### Selection from crystals that contain carbon for a given band gap

Goal: among 17 crystals that contain carbon, one with a band gap of 3.153 eV, within 0.200 eV. Candidates run one by one with HSE06@PBE in GPAW. Before these runs, each structure was relaxed with r2SCAN. Mean atomic mass, already known, for each candidate:

```
candidate,mean atomic mass (u)
CsKPtC2 (P2/m),78.22
Li4GeCO6 (C2),17.37
Rb2PtC2 (P-3m1),78.01
Si4SnC5 (Cm),29.11
Al2CO (P-6m2),20.49
Si3SnC4 (P-43m),31.38
CaC2 (R-3m),21.37
SiC2 (P3m1),17.37
KAsCO (R3m),35.51
Si5SnC6 (R3),27.60
BaMgC2O6 (R-3m),28.17
Ag2CO3 (C2/m),45.96
Si22SnC (Amm2),31.19
HfC (P6_3mc),95.25
Mg4CBr4 (I4/mmm),47.65
SrAs2C (R-3m),62.37
Ge7C5 (R3),47.37
```

In earlier results for crystals that contain carbon, the band gap is mostly smaller when the mean atomic mass is higher. This is used to pick candidates.

Start with Li4GeCO6. Its band gap is 6.338 eV. To bring the result down, SrAs2C was tried, having a higher mean atomic mass of 62.37 u. It gives 1.363 eV. By a straight line through the last two points, the target lies near 46.18 u in mean atomic mass. Ag2CO3 (45.96 u) is nearest and gives 1.907 eV. The result is too low, so Si5SnC6 follows, its mean atomic mass lower at 27.60 u. Result 3.279 eV. This is the crystal sought, found after four runs.